### Finding which of the films that contain tantalum reach a wanted density of states near the Fermi level

Among 11 films that contain tantalum, a crystal with a density of states near the Fermi level of 0.83 states/eV per atom is sought, with a tolerance of 0.02 states/eV per atom. Each candidate is calculated in turn, using PBEsol in VASP. The candidates are listed below together with their mean nearest-neighbour distance. Each value is taken from earlier calculations.

```
candidate,crystal structure,film,mean nearest-neighbour distance (Å)
TaP4(001),C2/c,5.5 Å,2.258
Ta2SeC(010),Imm2,4.8 Å,2.257
Ta2NbN3(010),Imm2,9.0 Å,2.030
Ta2WMoSi8(010),Cmm2,12.0 Å,2.544
Ti2TaMo3(010),Cmmm,6.9 Å,2.674
Ta2N3(100),Pnma,8.2 Å,2.018
TaNbCN(11-20),R3m,7.8 Å,2.093
Ta2FeNiB4(001),–,"8 Å, Fe at the surface",1.987
TaNbAsP(100),Imm2,5.0 Å,2.474
TaAl2Pt(010),Pmc2_1,11.3 Å,2.640
TaNbC2(11-20),R-3m,9.4 Å,2.157
```

Within films that contain tantalum, earlier results show a trend. Those whose mean nearest-neighbour distance is larger mostly have a density of states near the Fermi level that is higher. This trend guides which candidate is taken next. Beginning with Ta2N3(100), the calculated density of states near the Fermi level is 0.27 states/eV per atom. Being below the target, this calls for a candidate with a larger mean nearest-neighbour distance. TaAl2Pt(010), at 2.640 Å, gives 0.78 states/eV per atom. A result that is too low calls for a larger mean nearest-neighbour distance. The candidate Ti2TaMo3(010) has 2.674 Å. It yields 1.16 states/eV per atom. The search closes here without a result. The rule that guided it, applied to the values obtained, calls for a mean nearest-neighbour distance from 2.640 Å to 2.674 Å. No untried candidate lies in that range. Of the crystals computed, TaAl2Pt(010) came closest, with 0.78 states/eV per atom.